Among 12 films that contain fluorine, we looked for an electron affinity of 3.9 eV to within 0.2 eV, calculating one candidate at a time with LDA in VASP. Earlier calculations had given the band gap for every candidate, as shown in the following table.

\begin{tabular}{lrrr}
\hline
candidate & crystal structure & film & band gap (eV) \\
\hline
RbLaF4(11-20) & R-3m & 8.3 Å & 5.950 \\
CdF2(110) & fluorite & 9.4 Å & 2.858 \\
RbGaF4(100) & I-4m2 & 7.4 Å & 5.028 \\
ZnCdPF(11-20) & P-6m2 & 8.1 Å & 0.888 \\
ZnHgF4(100) & Cmmm & 14.0 Å & 1.318 \\
LiF(001) & rock salt & 17.6 Å & 7.152 \\
RbF(001) & rock salt & 13.7 Å & 5.180 \\
Na2YTlF8(11-20) & – & 8 Å, Tl at the surface & 3.493 \\
MgF2(001) & rutile & 7.5 Å & 5.987 \\
Zn3Hg3H2F10(100) & – & 10 Å, H at the surface & 0.296 \\
NaYF4(11-20) & – & 8 Å, Y at the surface & 6.121 \\
PbClF(100) & P4/nmm & 10.0 Å & 3.322 \\
\hline
\end{tabular}

We used a trend from earlier results for films that contain fluorine: those with a larger band gap mostly have a smaller electron affinity.

First calculated was ZnHgF4(100), with an electron affinity of 6.8 eV. The value was above the target. We moved to a larger band gap and took RbGaF4(100) (5.028 eV), which gave 4.0 eV. That matched the target of 3.9 eV, and no further crystals were checked.